### Finding the strain along [110] under uniaxial stress that gives Be2C (antifluorite) a chosen volume per atom

The question is which strain along [110] under uniaxial stress brings the volume per atom of Be2C (antifluorite) to 6.70 Å³, within 0.01 Å³. Runs with PBE in Quantum ESPRESSO 7.5 are used to find it. Each calculation must use one of the settings -1.5, 0, +1.5 and +3 %. Settings outside this list are not available.

The first run, at 0 %, gives 6.78 Å³.

The value obtained so far was too high. It is known that stretching a crystal usually gives it more volume. The next run therefore used -1.5 %, on the side this points to. It gave 6.70 Å³. This value is within the tolerance. The search ends after two runs.